A search was made among 11 crystals of space group P-42m for a minimum direct gap of 1.44 eV, within 0.07 eV, with each candidate calculated in turn using r2SCAN in GPAW 26.7.0. The following table records the volume per atom of the candidates, taken from calculations made earlier.

```
candidate   volume per atom (Å³)
Cu2HgI4                     34.0
Zn4Te2SeS                   24.5
CaCdHg6S8                   26.8
Ag2HgI4                     38.8
Al4SbAsP2                   23.2
Al4Bi2SbAs                  28.9
CaZn6CdS8                   21.4
Na2HgI4                     43.7
Al2GaInN4                   11.9
Zr3HfO8                     11.2
AlGaIn2As4                  25.5
```

Earlier work on crystals of space group P-42m had shown a general tendency for a larger volume per atom to accompany a smaller minimum direct gap, and the search followed this tendency.

The first candidate was Al4Bi2SbAs, whose minimum direct gap came out as 0.80 eV. To raise the result, a candidate with a smaller volume per atom was selected, namely Zn4Te2SeS (24.5 Å³). It gave 1.49 eV. This crystal satisfied the requirement of 1.44 eV, and the search closed after two runs.